For Si7Ge (Cm), the share of Si replaced by Al is adjusted until the calculated lattice parameter a lies within 0.020 Å of 14.569 Å. All runs use CHGNet 0.3.0 in the chgnet package. Only the settings 0, 3.57, 7.14 and 14.29 % can be computed.

Starting at 3.57 %, the result is 14.494 Å. The value is below the target. To find which way the setting must move, a second run is made at 0 %, which gives 14.425 Å. A straight line through the two most recent runs puts the target at roughly 7.5 %. The next run uses 7.14 %, the closest possible setting, and yields 14.559 Å. The tolerance is met, and no further runs are needed. The search took three runs.

The following table lists each run described above, in the order performed.

| share replaced (%) | a (Å) |
|---|---|
| 3.57 | 14.494 |
| 0 | 14.425 |
| 7.14 | 14.559 |